For GaIn2AuP4 (Pmm2), the biaxial strain in the (100) plane is varied until the calculated mean nearest-neighbour distance equals 2.4336 Å within 0.0020 Å. All runs use PET-MAD-S 1.6 in UPET 0.3.1. Only the following settings can be evaluated: -2.4, -1.2, 0, +1.2 and +2.4 %.

An initial run is made at 0 % and gives 2.4173 Å. With the result too low, the next setting is chosen on the side indicated by physics: stretching a crystal usually moves its atoms apart. The run at +2.4 % returns 2.4375 Å. The target falls between the runs at 0 % and +2.4 %. The next run is therefore placed at +1.2 % and gives 2.4276 Å. The target of 2.4336 Å lies between the results for the neighbouring settings +1.2 % and +2.4 %, but neither result is within the tolerance. The closest is +2.4 %, with 2.4375 Å. A straight line between the two results reaches the target at about +1.9 %.